### Candidates among crystals that contain oxygen with a prescribed density

Calculations with PBE in VASP, performed for one candidate at a time, were used to find which of 10 crystals that contain oxygen has a density of 4.45 g/cm³, within 0.10 g/cm³. The table below lists the known mean atomic mass of each candidate.

| candidate | structure | mean atomic mass (u) |
|---|---|---|
| CrBi2O6 | I-42m | 62.88 |
| SiGe2SnO8 | P3 | 35.00 |
| MgCdWMoO8 | P2 | 45.37 |
| Y3Al2GaO9 | P-3m1 | 35.63 |
| MgZrCu2O4 | P-6m2 | 38.33 |
| RbKSn2O3 | R-3m | 58.57 |
| SrZrNb2O8 | C2 | 41.05 |
| ZrRuSnPbO6 | R3m | 61.42 |
| ZnIn4HgO8 | F-43m | 60.95 |
| Ca2TiMoO6 | Fm-3m | 32.00 |

In earlier results for crystals that contain oxygen, those with a higher mean atomic mass were mostly found to have a higher density, and the candidates were selected accordingly. We began with CrBi2O6, whose density comes out as 6.82 g/cm³. Next, SrZrNb2O8 was chosen for its lower mean atomic mass of 41.05 u, since the previous value was too high. It yields 5.38 g/cm³. Being too high, the value calls for a lower mean atomic mass. For Ca2TiMoO6, with 32.00 u, the result is 4.41 g/cm³. No other candidates were needed, because this crystal meets the target of 4.45 g/cm³ within the tolerance.